In this exercise, we look for the share of In replaced by Pd at which In2Au (antifluorite) has a volume per atom of 22.5 Å³, to within 0.2 Å³. The calculations use PBEsol in the unnamed code. Keep in mind that runs exist for 0, 12.5, 50, 87.5 and 100 % only.

Our first run is at 87.5 %. The result is 18.9 Å³. We are below the target. To find out which direction helps, we run at 12.5 % as well, which gives 22.4 Å³. This is within the tolerance, so the search ends here.